### Finding the right biaxial strain in its plane for a target mean nearest-neighbour distance in TaNbSb2S8 (single layer)

My question here is simple: what biaxial strain in its plane brings the mean nearest-neighbour distance of TaNbSb2S8 (single layer) to 2.5025 Å, give or take 0.0006 Å? To find out, I ran PBE calculations in GPAW 26.7.0. I could only run the calculations at -1, -0.5, 0, +0.5 and +1 %, so the answer has to come from those settings.

I started at 0 % and got 2.4999 Å. So far the value was too low. It is well established that stretching a crystal usually moves its atoms apart, so the next setting to try was +1 %, and it gave 2.5060 Å. The linear estimate from the last two runs is about +0.43 %. The nearest setting I can use is +0.5 %, which gives 2.5029 Å. Since this is within the tolerance, there was no need for another run.

I have gathered all of these runs in the table that follows, listed in the order I ran them.

| strain (%) | mean nearest-neighbour distance (Å) |
|---|---|
| 0 | 2.4999 |
| 1 | 2.5060 |
| 0.5 | 2.5029 |